Among 13 zinc-doped crystals that contain oxygen, we want one whose gap between filled and empty levels is 1.39 eV, within 0.07 eV. The gap between filled and empty levels is calculated for each candidate in turn, with HSE06 in the unnamed code.

Here is the distance to the site's neighbours of each candidate, taken from earlier calculations:

| candidate | crystal structure | defect | mean distance to neighbours (Å) |
|---|---|---|---|
| GeO2 | P3_121 | Zn-doped, cell of 27 atoms | 1.9525 |
| LiTaO3 | R3c | Zn-doped, cell of 40 atoms | 2.0721 |
| MgAl2O4 | Cmcm | Zn-doped, cell of 70 atoms | 2.0479 |
| In2Si2O7 | C2/m | Zn-doped, cell of 33 atoms | 2.1513 |
| LaGaSe2O | Pca2_1 | Zn-doped, cell of 40 atoms | 2.4531 |
| NbInO4 | P2/c | Zn-doped, cell of 24 atoms | 2.1302 |
| LiO | P6_3/mmc | Zn-doped, cell of 72 atoms | 2.1318 |
| SiO2 | I-42d | Zn-doped, cell of 24 atoms | 1.8938 |
| Ga4InCu3O8 | Pmm2 | Zn-doped, cell of 32 atoms | 2.0987 |
| Ba2In2O5 | Ima2 | Zn-doped, cell of 36 atoms | 2.1928 |
| AlAgO2 | Pna2_1 | Zn-doped, cell of 32 atoms | 1.9556 |
| Li7TaO6 | R3 | Zn-doped, cell of 28 atoms | 2.1576 |
| YGaO3 | Pnma | Zn-doped, cell of 40 atoms | 2.0366 |

The choice is guided by earlier results for zinc-doped crystals that contain oxygen, where a larger distance to the site's neighbours usually came with a smaller gap between filled and empty levels.

1. First up is Zn-doped LaGaSe2O, with a gap between filled and empty levels of 0.00 eV.
2. That is too low, so we move to a crystal with a smaller distance to the site's neighbours: Zn-doped Ba2In2O5, at 2.1928 Å. It gives 0.00 eV.
3. Below target, so on to Zn-doped SiO2, where the distance to the site's neighbours is smaller (1.8938 Å). It gives 1.32 eV.

This is the crystal we were looking for, so the search stops after three runs.